## Search over biaxial strain in the (0001) plane for a target band gap of AlN (wurtzite)

Which biaxial strain in the (0001) plane gives AlN (wurtzite) a band gap of 5.741 eV within 0.020 eV? Calculations with HSE06@PBE in GPAW answer this. All structures were taken from an earlier relaxation with PBEsol. Runs are restricted to -1, -0.5, 0, +0.5 and +1 %, with no intermediate settings possible.

The first run, at 0 %, gives 5.525 eV. The value is too low, but a single point gives no direction. At −0.5 % the result is 5.636 eV. A linear estimate from the last two points gives about −0.97 %. The closest setting available, −1 %, gives 5.747 eV. This is within the tolerance, so the search ends after three runs.